### Finding the thickness of a film with (10-10) faces that gives MgSe (wurtzite) a target ionisation energy

Here the goal is an ionisation energy of 6.885 eV for MgSe (wurtzite), to within 0.004 eV, by adjusting the thickness of a film with (10-10) faces. I did the calculations with HSE06@PBE in GPAW. The structures were relaxed beforehand with PBEsol, not with the method used for these values. The only settings I can do runs at are 7.3, 11, 14.6 and 18.3 Å.

I started at 18.3 Å and got 6.859 eV. A run at one limit of the range gave a value that is too low. The search can only move inward from there. Next comes 11 Å, with a result of 6.882 eV. That falls inside the tolerance, and the search took two runs in total.